### Finding the thickness of a film with (001) faces that gives TiSi2 (Cmcm) a target surface energy

The aim of this search is to find the thickness of a film with (001) faces at which the surface energy of TiSi2 (Cmcm) reaches 1.895 J/m², within 0.002 J/m². Each run is a MACE-MPA-0 calculation in MACE. The set of settings for which runs can be carried out is fixed to 3.6, 5.4, 7.2 and 9 Å.

The search starts at 5.4 Å, where the result is 1.845 J/m². The value so far is too low, but one run gives no direction. A second run at 9 Å gives 1.899 J/m². The target lies between the results at 5.4 Å and 9 Å, so the next run is at 7.2 Å, between the two. It gives 1.894 J/m². With this result inside the tolerance, the workflow stops, having used three runs in total.